Volume per atom of TaCo3Ir3Mo (Amm2) as a function of biaxial strain in the (010) plane

The question is at which biaxial strain in the (010) plane the volume per atom of TaCo3Ir3Mo (Amm2) reaches 13.70 Å³, within 0.03 Å³. I answered it with MACE-MPA-0 calculations in MACE. The settings available to me are -1.5, -0.75, 0, +0.75 and +1.5 %, and nothing in between.

I started at 0 %. That gives 13.52 Å³. Right now the value is too low. Since stretching a crystal usually gives it more volume, I moved to +0.75 %. The value there is 13.65 Å³. The change went the right way but fell short. Going on to +1.5 % gives 13.79 Å³. The target of 13.70 Å³ lies between the results for +0.75 % and +1.5 %. These two are neighbouring settings. Neither result is within the tolerance. The closer one is +0.75 %, with 13.65 Å³. A straight line between the two results would reach the target at about +1.02 %.

Below are all the runs I just described, in the order they were made.

```
strain (%),volume per atom (Å³)
0,13.52
0.75,13.65
1.5,13.79
```